**Determination of the thickness of a film with (100) faces that gives SnO2 (rutile) a specified mean nearest-neighbour distance**

Calculations with r2SCAN in VASP are used to find the thickness of a film with (100) faces at which the mean nearest-neighbour distance of SnO2 (rutile) comes to 2.010 Å, to within 0.001 Å. Calculations are available only at 4.8, 7.3, 9.7 and 12.1 Å.

The search begins at 7.3 Å, where the result is 2.025 Å.

The value is too high, and one run alone does not indicate the direction of change. A second run at 4.8 Å is therefore made, giving 2.010 Å.

With this result inside the tolerance, the search is complete after two runs.